At which pressure does the lattice parameter a of Sr2TiBr2N2 (I4/mmm) come to 4.03 Å, within 0.01 Å? Calculations with SevenNet-l3i5+D3(BJ), carried out in SevenNet 0.13.0, are used to answer this. The settings for which runs can be made are limited to 0, 5, 10, 15 and 20 GPa. Values between or beyond these cannot be calculated.

Starting at 0 GPa, the calculation gives 4.11 Å. With the value too high, the choice of the next setting follows from physics: pressure usually shortens the lattice parameters. The run at 10 GPa gives 4.02 Å. This result is acceptable within the tolerance, which ends the search.